I search for the biaxial strain in its plane that gives GaInSe2 (single layer) a minimum direct gap of 2.23 eV (tolerance 0.03 eV), calculating with HSE06 in VASP 6.6.1. The geometries come from an earlier relaxation with PBE. My calculations are restricted to -1.5, -0.75, 0, +0.75 and +1.5 %, so the answer has to come from those runs.

Run 1, at 0 %, gives 2.31 eV. Too high, and the direction is unknown after one run. Second run at −0.75 %: 2.47 eV.

The value moved away from the target, so I switch to the other side, +0.75 %, and get 2.16 eV. Between 0 % and +0.75 % there is no further setting to try. Their results bracket 2.23 eV, but neither falls within the tolerance. I note +0.75 % as the closest, with 2.16 eV, and a linear estimate of about +0.40 % for where 2.23 eV would be reached.